Target density for In (I4/mmm): search over pressure

At which pressure does the density of In (I4/mmm) come to 7.44 g/cm³, within 0.02 g/cm³? Calculations with PBEsol in the unnamed code are used to answer this. Calculations are available only at the following settings: 0, 0.5, 1 and 2 GPa.

A first calculation at 0.5 GPa gives 7.53 g/cm³.

It is known that pressure raises the density. As the value was too high, the search moved to 0 GPa, and the result was 7.45 g/cm³.

The result agrees with the target of 7.44 g/cm³ within the tolerance, so no further runs were made.